Which strain along [001] under uniaxial stress gives ZrTiO4 (I-4m2) a mean nearest-neighbour distance of 1.989 Å, within 0.001 Å? To find out, we calculate the mean nearest-neighbour distance with rigid-ion Morse in LAMMPS at several settings. We can carry out runs at -3, -1.5, 0, +1.5 and +3 % and at no other settings.

The first run, at 0 %, gives 1.975 Å. So far the value is too low. Physics gives a clear hint here: stretching a crystal usually moves its atoms apart. Following that hint, we move to +3 % and obtain 1.989 Å. The search is finished, since this value is close enough to 1.989 Å. It took two runs.